This search asks at which thickness of a film with (010) faces the band gap of Hg4TeSeS2 (Cm) reaches 1.618 eV, within 0.050 eV. LDA calculations in SIESTA answer it. A prior relaxation with PBEsol provides the crystal structures for these calculations. Runs exist only at the following settings: 4.3, 6.5, 8.6 and 10.8 Å.

We start at 10.8 Å and obtain 0.676 eV. The search opens at the extreme setting, and the result falls short of the target. Settings on one side are all that is left, and the next run, at 6.5 Å, yields 1.139 eV. We keep the direction and extend the step to 4.3 Å, which returns 1.629 eV. The search stops at 4.3 Å, where the value of 1.629 eV meets the target of 1.618 eV.